# Finding the pressure that gives CoCuAu (P3m1) the wanted lattice parameter c

This part looks for the pressure that gives CoCuAu (P3m1) a lattice parameter c of 12.554 Å, within 0.010 Å. All runs use PBEsol in VASP. Calculations are only available at the following settings: 0, 2.5, 5, 7.5 and 10 GPa.

The first run, at 0 GPa, gives 12.685 Å.

So far the result is too high. We know that pressure usually shortens the lattice parameters, and that points the search toward 5 GPa. The run with 5 GPa gave 12.557 Å. That is inside the tolerance for a target of 12.554 Å, so we stop after two runs.